Here there are 12 crystals that contain selenium, and the goal is the one whose shear modulus comes to 16 GPa, within 1 GPa. Each candidate is calculated separately with PET-OMAD-S, using UPET 0.3.1.

Earlier calculations provide the volume per atom for all of the candidates, collected in this table:

| candidate | structure | volume per atom (Å³) |
|---|---|---|
| MgCd6Te6Se | Cm | 33.18 |
| Y4SeS3 | Pm-3m | 21.02 |
| LiGaSe2 | I-42d | 23.01 |
| MgSe | rock salt | 20.20 |
| Zn5Te3Se2 | R3m | 25.74 |
| Mg2SeS | P-4m2 | 24.29 |
| SnPb3Se4 | Pm-3m | 27.95 |
| Cd2Pb2TeSe2S | Pc | 25.92 |
| ZnH4SeN2 | P2_1 | 10.90 |
| MgHg2SeS2 | P3m1 | 25.51 |
| Zn3BeSe4 | P-43m | 20.90 |
| MgCdSe2 | R3m | 27.16 |

So, going by earlier results for crystals that contain selenium, a larger volume per atom mostly means a lower shear modulus, and that is how the candidate is chosen.

1. Our first pick is MgHg2SeS2. It comes out at 14 GPa.
2. Since that is too low, Mg2SeS, with a smaller volume per atom of 24.29 Å³, is next. Result: 14 GPa.
3. We're below the target, so we pick LiGaSe2, whose volume per atom of 23.01 Å³ is smaller. That gives 16 GPa.

So this is the crystal we were looking for.